# Finding a crystal with a chosen Debye temperature among crystals that contain tantalum

Which of 15 crystals that contain tantalum has a Debye temperature of 424.06 K, within 10.00 K? We calculate the Debye temperature for one candidate at a time. Each run uses SevenNet-0 in SevenNet.

The table below lists the mean nearest-neighbour distance of each candidate from earlier calculations.

| candidate | structure | mean nearest-neighbour distance (Å) |
|---|---|---|
| TiTaAl2 | Pmmm | 2.787 |
| LiTaO2 | P6_3/mmc | 2.143 |
| TaNbAl2O8 | Immm | 1.955 |
| TaNbC | P3m1 | 2.194 |
| TiTaC2 | P4/mmm | 2.195 |
| TaCuW2 | P4mm | 2.681 |
| LuTaO4 | Cmmm | 2.031 |
| TaVN2 | Amm2 | 2.107 |
| TiTaW2 | Cmm2 | 2.705 |
| ZrTaC2 | P4/mmm | 2.289 |
| Hf2TaVO8 | Cmm2 | 2.020 |
| TaNbIn2O8 | P2 | 1.981 |
| TaW2C3 | P-6m2 | 2.219 |
| Ta3Cu2 | I4/mmm | 2.711 |
| HfTaSi2Ge2 | C2 | 2.664 |

The choice is guided by earlier results for crystals that contain tantalum. In those, the mean nearest-neighbour distance and the Debye temperature mostly move in opposite directions. A larger mean nearest-neighbour distance therefore points to a lower Debye temperature.

The first candidate is LiTaO2. Its Debye temperature comes out as 384.14 K. The result is below the target. The next candidate should have a smaller mean nearest-neighbour distance. We take LuTaO4, whose mean nearest-neighbour distance is 2.031 Å. It gives 421.40 K. This is the crystal we were looking for. The search stops here.